In this example we wanted to know at which strain along [0001] under uniaxial stress the minimum direct gap of Sc2AlGaO6 (P-6m2) reached 4.08 eV, within 0.01 eV. We answered this with r2SCAN calculations in VASP. As a first step, done beforehand, the crystal structures had been relaxed with PBEsol. We restricted ourselves to -1.6, -0.8, 0, +0.8 and +1.6 %, because no calculations could be carried out at any other setting.

The first run, at 0 %, gave 4.01 eV.

The value was below the target, but a single run did not show the direction to move in. We tried +0.8 % next and got 3.95 eV.

We drew a straight line through the last two results. It crossed the target at about -0.93 %, so we ran the nearest available setting, -0.8 %, and got 4.08 eV.

This met the target of 4.08 eV within the tolerance, so we stopped.